Which of 13 crystals of space group Pm-3m has a volume per atom of 23.3 Å³, within 1.0 Å³? We calculate the volume per atom candidate by candidate with PBE in VASP 6.6.1. The following table gives the known mean atomic mass of each candidate:

| candidate | mean atomic mass (u) |
|---|---|
| Sc4BP3 | 35.4 |
| Na3VS | 30.4 |
| Be4Se | 23.0 |
| BeB12 | 10.7 |
| CrAu3P | 134.8 |
| GeSnP6 | 47.1 |
| AgRu3Si | 87.8 |
| Zn3PbO | 83.9 |
| I | 126.9 |
| Cs3SI | 111.5 |
| Nb3C5 | 42.3 |
| MoH6 | 14.6 |
| Mn | 54.9 |

The choice follows a trend seen in earlier results for crystals of space group Pm-3m. Those with a higher mean atomic mass mostly also have a larger volume per atom.

The first candidate is Na3VS, and its volume per atom comes out as 34.9 Å³. Since the result is too high, we go to a lower mean atomic mass: BeB12, at 10.7 u, gives 9.2 Å³. A straight line through the two latest results points to a mean atomic mass near 21.5 u. Of the candidates left, Be4Se (23.0 u) fits best. It gives 12.4 Å³. We end the search after three runs with no crystal found. Applied to the values obtained, the rule that guides the search requires a mean atomic mass between 23.0 u and 30.4 u. All untried candidates lie outside this window. The closest value is Be4Se's, 12.4 Å³.